# The longitudinal speed of sound across crystals of four elements: a search for one value

Our goal is a longitudinal speed of sound of 2.742 km/s, within 0.200 km/s, among 10 crystals of four elements. We compute the longitudinal speed of sound of one candidate after another with PBEsol in the unnamed code. The next table collects the mean nearest-neighbour distance for each candidate, as found in earlier calculations.

```
candidate	mean nearest-neighbour distance (Å)
CaLa2MnO6 (R-3)	2.03
TaNbV2C4 (P4/mmm)	2.14
Al2Ga2InP5 (Imm2)	2.38
InAu2SnSb (P3m1)	2.80
NbVBC (P3m1)	1.97
Ba2CaTi3O9 (Cmmm)	2.11
InAgTeSe (P1)	2.77
In2CdSiO6 (R-3)	1.91
MgZn5Se2S4 (P3m1)	2.34
TiTa8NbMo2 (P-1)	2.75
```

Among crystals of four elements, a larger mean nearest-neighbour distance mostly goes with a lower longitudinal speed of sound, according to earlier results. This guides our next pick.

We start with In2CdSiO6, whose longitudinal speed of sound comes out at 6.084 km/s. The value is too high. Next comes Al2Ga2InP5, whose mean nearest-neighbour distance of 2.38 Å is larger, and it gives 6.244 km/s. The value for Al2Ga2InP5 departs from the target, against expectation. We keep in mind that the mean nearest-neighbour distance is only a guide, and go on. We need a lower value, so we choose InAu2SnSb, with a larger mean nearest-neighbour distance of 2.80 Å. Its result is 2.828 km/s. With this crystal the search is complete after three runs, since it is the one we are looking for.